Finding the biaxial strain in the (110) plane at which CaMgPt6O8 (Pm-3) reaches a wanted density

Using VASP with PBE, we search for the biaxial strain in the (110) plane at which the density of CaMgPt6O8 (Pm-3) equals 11.334 g/cm³, allowing 0.010 g/cm³. Runs can be performed at 0, +1, +2 and +3 %, but not at any intermediate setting.

Starting at 0 %, we obtain 11.478 g/cm³. Given that stretching a crystal usually lowers its density, we step from a result that is too high to +1 %. There we find 11.410 g/cm³. A linear estimate from the last two results points to about +2.1 %, so we run at +2 % and obtain 11.334 g/cm³. This lies within the tolerance, which completes the search.